For Al4CuRh (I422), I want to know at which strain along [110] under uniaxial stress the volume per atom equals 14.723 Å³ to within 0.010 Å³. I run VASP with AM05 at a series of settings to find out. I can only run calculations at the following settings: -2, -1, 0, +1 and +2 %.

My first calculation was at +2 %. The result is 14.940 Å³. The value so far was too high. Since stretching a crystal usually gives it more volume, I moved to +1 %, on the side this points to, and obtained 14.881 Å³. Fitting a line to the last two runs puts the target at about -1.7 %, so I went to -2 % as the nearest setting. It gives 14.719 Å³. This meets the target within the tolerance, so I concluded the search after three runs.

The following table gathers the runs discussed above, listed in the sequence in which I performed them.

```
strain (%)  volume per atom (Å³)
2                         14.940
1                         14.881
-2                        14.719
```